Among 10 lead-doped crystals, we look for a change in volume per atom of 1.03 % with a tolerance of 0.20 %. The change in volume per atom of each candidate is calculated with r2SCAN+rVV10 in VASP, one at a time.

From earlier calculations, the distance to the site's neighbours of every candidate is already known:

| candidate | crystal structure | defect | mean distance to neighbours (Å) |
|---|---|---|---|
| CsCuO | Cmcm | Pb-doped, cell of 36 atoms | 2.257 |
| GeBiSbS4 | R3m | Pb-doped, cell of 28 atoms | 2.905 |
| GeSn | P3m1 | Pb-doped, cell of 24 atoms | 2.822 |
| GeBi4Se7 | P-3m1 | Pb-doped, cell of 36 atoms | 3.022 |
| Li5In4 | P-3m1 | Pb-doped, cell of 36 atoms | 3.172 |
| AlGaPN | P3m1 | Pb-doped, cell of 32 atoms | 2.425 |
| HgSe | P3_221 | Pb-doped, cell of 24 atoms | 2.976 |
| Sn2Sb2Te4S | P-3m1 | Pb-doped, cell of 36 atoms | 3.185 |
| Ba2TaAlO6 | P4/mmm | Pb-doped, cell of 40 atoms | 2.284 |
| GeSb4Te7 | P-3m1 | Pb-doped, cell of 48 atoms | 3.167 |

Earlier results for lead-doped crystals show that those with a larger distance to the site's neighbours mostly have a smaller change in volume per atom. This rule guides the choice of the next candidate.

We start with Pb-doped Ba2TaAlO6, which gives 7.19 %. Too high. Following the rule of thumb, we pick Pb-doped Li5In4, with a larger distance to the site's neighbours of 3.172 Å. The result is 0.92 %. This matches the target of 1.03 % within the tolerance, so this crystal is the one we are looking for.